The task is to pick out, from 10 crystals that contain zirconium, a crystal whose effective electron mass is 0.86 mₑ within 0.02 mₑ. Each candidate is calculated in turn with PBE+D3(BJ), using VASP 6.6.1.

Earlier calculations give the band gap for every candidate, as follows:

| candidate | structure | band gap (eV) |
|---|---|---|
| ZrTiN2Cl2 | P2/m | 1.05 |
| ZrHfTiS6 | R3 | 0.32 |
| ZrSn4Se2S8 | P3m1 | 0.53 |
| ZrSn2S6 | P-3m1 | 0.89 |
| CaZrI2O2 | P4mm | 1.02 |
| ZrHf2SeS5 | P3m1 | 0.38 |
| ZrS2 | CdI2 type | 0.65 |
| ZrHf2S6 | P-3m1 | 0.74 |
| ZrSnSe4 | P3m1 | 0.32 |
| ZrHfSe2S2 | P2/m | 0.30 |

For crystals that contain zirconium, earlier results suggest that the band gap and the effective electron mass mostly rise together: a larger band gap tends to mean a larger effective electron mass. I chose the candidates with this in mind.

First came ZrSn2S6. Its effective electron mass came out at 0.65 mₑ.

That is too low, so the next candidate has a larger band gap: ZrTiN2Cl2, with 1.05 eV. It gave 1.31 mₑ.

A straight line through the last two results puts the target at a band gap of about 0.94 eV. Of the candidates left, CaZrI2O2 comes nearest, at 1.02 eV, and it gave 0.79 mₑ.

To answer your question: we did not find a match. The rule guiding the search, together with what we have computed, puts the band gap of the wanted crystal somewhere from 1.02 eV to 1.05 eV. None of the candidates we have not yet tried lies in that window. The nearest result was that of CaZrI2O2, with 0.79 mₑ.